The aim is to find the biaxial strain in the (0001) plane at which GaBAs2 (R3m) has a density of 5.45 g/cm³, to within 0.01 g/cm³. Each run uses r2SCAN in GPAW. Results can be obtained at -2.25, -1.5, -0.75 and 0 %, but not at intermediate settings.

At -0.75 %, the starting point, the result is 5.31 g/cm³. The value so far is too low. Since stretching a crystal usually lowers its density, the next setting is -2.25 %. It gives 5.45 g/cm³. The search ends here, after two runs. The result is within the tolerance.